# Finding the biaxial strain in the (001) plane that gives Ba2NbRuO6 (P4/mmm) a target density

The aim was a density of 6.59 g/cm³ for Ba2NbRuO6 (P4/mmm), to within 0.01 g/cm³, by adjusting the biaxial strain in the (001) plane. The calculations used PBE in VASP. Calculations can only be run at the following settings: 0, +1, +2 and +3 %.

At +2 %, the calculation gives 6.69 g/cm³.

At this point the result is too high. It is known that stretching a crystal usually lowers its density, so the search moves to +3 %. This gives 6.59 g/cm³.

This agrees with 6.59 g/cm³ within the tolerance, so no further runs are needed.